The question in this section is which of 12 crystals that contain germanium has a mean nearest-neighbour distance of 2.44 Å, to within 0.03 Å. The mean nearest-neighbour distance was calculated one candidate at a time with PBEsol in VASP.

The mean atomic mass of each candidate is already known and is listed in the table below.

```
candidate           mean atomic mass (u)
MoGeC2 (P3m1)                       48.2
Si9Ge (R3m)                         32.5
SiGe (P2_1/m)                       50.4
Mn2NiPd3Ge3 (Amm2)                  78.4
GeSnPb6 (Amm2)                     179.3
LaIr3Ge2 (P6/mmm)                  143.5
VCo2Ir2Ge (P-6m2)                  104.3
Al3Co4Ge (Pmmm)                     48.7
CuAg3Ge2S6 (P1)                     60.4
ZnCdGeO3 (P3m1)                     49.7
Si4GeC3 (Pm)                        27.6
TiSi2GeO8 (P-1)                     25.4
```

For crystals that contain germanium, earlier results suggest that a higher mean atomic mass usually goes with a larger mean nearest-neighbour distance. This trend helped to decide which candidate to try next. The search started with MoGeC2, giving a mean nearest-neighbour distance of 1.98 Å. The value is below the target, so the next candidate has a higher mean atomic mass. This is VCo2Ir2Ge (104.3 u), which gives 2.43 Å. Since this is within the tolerance, the search ended here with the crystal that was being looked for, having needed two runs.